# Which biaxial strain in the (11-20) plane yields the wanted mean nearest-neighbour distance for Hf2S (P6_3/mmc)

At what biaxial strain in the (11-20) plane does Hf2S (P6_3/mmc) have a mean nearest-neighbour distance of 2.6341 Å, within 0.0010 Å? PBE runs in GPAW 26.7.0 are used to find out. The available settings are -0.5, 0, +0.5 and +1 %, and nothing in between can be run.

The first run, at -0.5 %, gives 2.6242 Å. Because stretching a crystal usually moves its atoms apart, a value that is too low calls for a move toward 0 %. There the result is 2.6336 Å. That is within the tolerance of the target, so the search ends.